Goal: find which of 14 crystals of three elements has a maximum zone-centre phonon frequency without LO shift of 398 cm⁻¹, within 10 cm⁻¹. The maximum zone-centre phonon frequency without LO shift is calculated for one candidate at a time with LDA in VASP.

From earlier calculations, volume per atom for each candidate is as follows.

| candidate | structure | volume per atom (Å³) |
|---|---|---|
| InAgO | P4/mmm | 16.343 |
| Sc2AlN3 | P-3m1 | 10.003 |
| In4AsP3 | Pmm2 | 25.448 |
| MgZn2O3 | Imm2 | 11.442 |
| TiZnIr2 | Heusler | 13.644 |
| Sn4SeS7 | R3m | 22.858 |
| SrClF | half-Heusler | 21.341 |
| LiGa2Rh | Heusler | 13.060 |
| AlCo2Pb2 | P-3m1 | 18.261 |
| MgPtSb | half-Heusler | 20.196 |
| LiCdCl3 | cubic perovskite | 25.829 |
| GaNiAs | half-Heusler | 14.785 |
| HgPbSe2 | P3m1 | 32.295 |
| ScGaN2 | P4/mmm | 10.206 |

For crystals of three elements, earlier calculations found a lower maximum zone-centre phonon frequency without LO shift mostly where the volume per atom is larger. The next candidate is picked on that basis.

The first candidate is Sn4SeS7. Its maximum zone-centre phonon frequency without LO shift comes out as 315 cm⁻¹. Since the value is too low, AlCo2Pb2 is tried next for its smaller volume per atom of 18.261 Å³. It gives 380 cm⁻¹. Following a straight line through the last two results, a volume per atom of about 16.988 Å³ should fit. InAgO, with 16.343 Å³, is the nearest remaining and gives 358 cm⁻¹. Against the rule of thumb, InAgO moved the result away from the target. So the volume per atom is not the only factor. Searching on. To raise the result, the next crystal has a smaller volume per atom: GaNiAs, at 14.785 Å³. Its calculation gives 205 cm⁻¹. Contrary to the rule of thumb, GaNiAs moved away from the target, so the volume per atom is not all that matters. The search continues. To raise the result, the next crystal has a smaller volume per atom: ScGaN2, at 10.206 Å³. Its calculation gives 570 cm⁻¹. The last two results give a linear estimate of about 12.364 Å³ for the volume per atom. Among the remaining crystals LiGa2Rh is closest, at 13.060 Å³. It gives 400 cm⁻¹. This is the crystal sought, and the search ends.